The question addressed here is at which biaxial strain in the (100) plane the in-plane stress of Na2CoGeO4 (Pmn2_1) reaches -2.4 GPa, within 0.3 GPa. It is answered by PBEsol calculations in VASP 6.6.1. Calculations can be carried out only at -2, -1, +1 and +2 %.

A first calculation at +2 % gives 2.8 GPa.

The current value is too high. It is known that more stretching needs more tensile stress. The search therefore moves to +1 %, which yields 1.4 GPa.

From a linear estimate based on the last two runs, the target lies at about -1.7 %. The next run is therefore made at -2 %, the nearest available setting, and gives -3.0 GPa.

As the runs at -2 % and +1 % lie on either side of the target, the setting -1 % between them is tried next and gives -1.5 GPa.

The available settings do not include one that reaches -2.4 GPa within the tolerance. The results for the neighbouring settings -2 % and -1 % lie on either side of it, with -2 % the closer at -3.0 GPa. Linear interpolation between these results gives about -1.6 %.